Determination of the strain along [001] under uniaxial stress at which Al4Ga4SbAs7 (Pm) attains a target mean nearest-neighbour distance

For Al4Ga4SbAs7 (Pm), the strain along [001] under uniaxial stress giving a mean nearest-neighbour distance of 2.4552 Å, with a tolerance of 0.0010 Å, was searched for. The calculations were carried out at the PBEsol level using VASP. The accessible settings are restricted to -3, -2, -1 and 0 %, and no runs are possible at any other value.

The first run, at 0 %, gave 2.4634 Å.

So far the result is too high. It is known that stretching a crystal usually moves its atoms apart. Accordingly, −2 % is chosen as the next setting, and 2.4459 Å is obtained.

A linear estimate from the two most recent runs gives about −0.9 %. Since −1 % is the nearest available setting, it was used. The result was 2.4550 Å.

The target of 2.4552 Å is thus met within the tolerance, and the search is ended after three runs.